Using PBE in VASP, we will calculate the density of states near the Fermi level of 11 crystals that contain niobium one by one until we find one at 0.466 states/eV per atom, allowing a deviation of 0.020 states/eV per atom.

The table below collects the mean nearest-neighbour distance for all candidates, known from earlier calculations.

```
candidate          mean nearest-neighbour distance (Å)
Nb2SeS (P-6m2)                                  2.5518
Ta2NbV2C5 (Immm)                                2.1678
Ca2NbSnO6 (Pmm2)                                2.0877
TaNbNi6 (Pmm2)                                  2.5349
HfTaNb2C4 (P-6m2)                               2.1606
NbCo6Mo (P4/mmm)                                2.5271
Nb2InCoS2 (Pm)                                  2.3486
NbVTe5 (Amm2)                                   2.6936
NbSi4C5 (I-4m2)                                 1.9237
TiNb4N5 (I4/mmm)                                2.1563
NbAu3Te2S2 (Cmm2)                               2.4870
```

For crystals that contain niobium, earlier results show a common pattern: when the mean nearest-neighbour distance is larger, the density of states near the Fermi level is mostly higher as well. Let's use that to pick candidates.

The first candidate is Ca2NbSnO6, and its density of states near the Fermi level comes out as 0.223 states/eV per atom.

This is too low, so a crystal with a larger mean nearest-neighbour distance is taken next: Nb2InCoS2, with 2.3486 Å. It gives 0.529 states/eV per atom.

The value lies above the target. A crystal with a smaller mean nearest-neighbour distance is therefore next: Ta2NbV2C5, whose mean nearest-neighbour distance is 2.1678 Å. It gives 0.462 states/eV per atom.

This is the crystal we were looking for, so the search is finished.